The task is to find the share of Ga replaced by B at which AlGa3In2As6 (Cm) has a density of 5.442 g/cm³, to within 0.007 g/cm³. The calculations use LDA in GPAW 26.7.0. We can only run the calculation at the following settings: 0, 33.3, 66.7 and 100 %.

Our first calculation is at 33.3 %. It gives 5.371 g/cm³.

Since the result is too low and one run gives no direction, we add a run at 0 %. It gives 5.302 g/cm³.

From the last two runs, a straight line suggests 68 %. We take the nearest available setting, 66.7 %, and obtain 5.421 g/cm³.

Right direction, not yet far enough. Going on to 100 % gives 5.443 g/cm³.

This matches the target of 5.442 g/cm³ within the tolerance, so the search stops after four runs.

If we interpolate between the runs, the value of exactly 5.442 g/cm³ falls at about 98.5 %.